Using UPET and PET-OMat-S, the Young's modulus of 17 crystals that contain nitrogen is calculated candidate by candidate until one reaches 157.5 GPa within 10.0 GPa.

Earlier calculations give the following values of formation energy for the candidates.

```
candidate   structure  formation energy (eV/atom)
YN          rock salt                       −1.79
Cu3Ag3N2        P-4m2                        0.50
Ta2W3MoN6        P3m1                       −0.35
Al2In3Sb4N        R3m                        0.09
Sc3AlInN5        C2/m                       −1.31
ZrWN             P3m1                       −0.67
Y3In4N7          C2/m                       −0.63
Li12ReMoN8      P-4m2                       −0.75
Al5GaN6          P31m                       −1.31
TaNb5N6         P-62m                       −1.08
Mg2GeSnN4          Pc                       −0.50
Ca6PbBiN2       Fm-3m                       −0.91
TiNb2N3        P4/mmm                       −1.19
Al4In2P5N          Cm                       −0.42
AlGa2AsN2          Pm                       −0.38
ZrCrN2         P4/mmm                       −1.06
Ge2SnN4           R3m                        0.11
```

For crystals that contain nitrogen, a higher formation energy mostly goes with a lower Young's modulus, as earlier results show. We use this to choose.

To start, we take Al5GaN6, which gives 300.5 GPa.

Too high, then. Next is Mg2GeSnN4, whose formation energy of −0.50 eV/atom is higher, and it yields 183.4 GPa.

Next, a linear estimate gives a formation energy of about −0.32 eV/atom, and Ta2W3MoN6, with −0.35 eV/atom, is the closest candidate left. It gives 149.2 GPa.

This is the crystal we were looking for, so the search ends.